For Ga3InBiAs3 (Amm2), we search for the pressure that yields a lattice parameter a of 4.103 Å within 0.004 Å, running PBEsol calculations in VASP 6.6.1. Runs are available at 0, 1, 2, 3 and 4 GPa and at no other settings.

A first run at 0 GPa returns 4.187 Å.

The current result is too high, and pressure usually shortens the lattice parameters. The next run therefore uses 1 GPa and yields 4.163 Å.

The last step helps but does not reach the target. Moving on to 2 GPa yields 4.140 Å.

The two most recent runs define a straight line that meets the target at about 3.6 GPa. The run at 4 GPa, the nearest available setting, gives 4.100 Å.

This meets the target of 4.103 Å within the tolerance, so no further runs are needed.